Which of 10 crystals of space group R-3m has an effective electron mass of 0.609 mₑ, within 0.020 mₑ? We calculated the effective electron mass one candidate at a time with r2SCAN in the unnamed plane-wave code.

For each candidate the minimum direct gap is already known from earlier calculations:

| candidate | minimum direct gap (eV) |
|---|---|
| LiAlO2 | 7.60 |
| LiAsSe2 | 1.41 |
| ScAgO2 | 3.26 |
| LiBiO2 | 1.84 |
| LaCuO2 | 2.75 |
| NaBiO2 | 1.94 |
| Mg2GaIn3O8 | 2.67 |
| LaY4N5 | 0.78 |
| YAgO2 | 3.53 |
| RbBiO2 | 2.00 |

Earlier results for crystals of space group R-3m show that those with a larger minimum direct gap mostly have a larger effective electron mass, which guides the choice among these candidates. The first candidate is NaBiO2, whose effective electron mass comes out as 0.364 mₑ. This is too low, so we turned to a crystal with a larger minimum direct gap: ScAgO2, whose minimum direct gap is 3.26 eV, gives 0.596 mₑ. This is within the tolerance, so the crystal sought has been found after two runs.